To find the share of O replaced by S giving ZrO2 (Pnma) a formation energy of −2.834 eV/atom (tolerance 0.100 eV/atom), a series of PBEsol calculations was carried out in the unnamed plane-wave code. Results can only be obtained for 0, 25, 62.5, 75 and 100 %.

Starting at 0 %, the result is −3.456 eV/atom.

A value below the target from the first run, taken at an end of the range, leaves only one direction open. Next in that direction is 25 %, with a result of −2.849 eV/atom.

The result is within the tolerance, and no further runs are needed.